# Matching a desired density within crystals that contain cobalt

The aim is to find, among 10 crystals that contain cobalt, a crystal whose density is 10.4 g/cm³ within 0.3 g/cm³. Each candidate is calculated in turn with vdW-DF-cx in SIESTA 5.4.2.

The mean atomic mass of each candidate is already known and is listed below.

```
candidate    structure  mean atomic mass (u)
Ta2Co9W            R3m                    90
CoPd2PtSi4          Pm                    72
CoNiPdPt          Pmmm                   105
CoGe             P2_13                    66
CoMo2             Fmmm                    84
Nb2CoNiSi2        R-3m                    60
AlCoNi            P3m1                    48
Co3Ni           P4/mmm                    59
CoPt3Si2Ge2         Pm                   106
CrCoO3             R3c                    32
```

We rely on a trend found in earlier results for crystals that contain cobalt. A higher mean atomic mass there mostly comes with a higher density. This trend informs which candidate to try.

The first candidate is Ta2Co9W, with a density of 12.9 g/cm³. The result is above the target. A lower mean atomic mass is chosen next: CoPd2PtSi4, with 72 u, which gives 8.5 g/cm³. A linear estimate from the last two results places the target near a mean atomic mass of 80 u. The closest remaining candidate is CoMo2, at 84 u, which gives 10.2 g/cm³. The result agrees with the target of 10.4 g/cm³ within the tolerance. This crystal is the one looked for.